Objective: find the share of In replaced by Al at which the lattice parameter a of GaInN2 (R-3m) reaches 3.0024 Å, within 0.0100 Å. Method: PET-OMat-S+D3(BJ) calculations in UPET 0.3.1. The set of permitted settings is 0, 25, 75 and 100 %. Runs outside this set are not possible.

The search starts at 0 %, which gives 3.1546 Å. First run at an extreme setting: value too high. Remaining settings are all on one side. Next run: 75 %, result 2.9966 Å. The result meets the target of 3.0024 Å within tolerance. The search ends after two runs.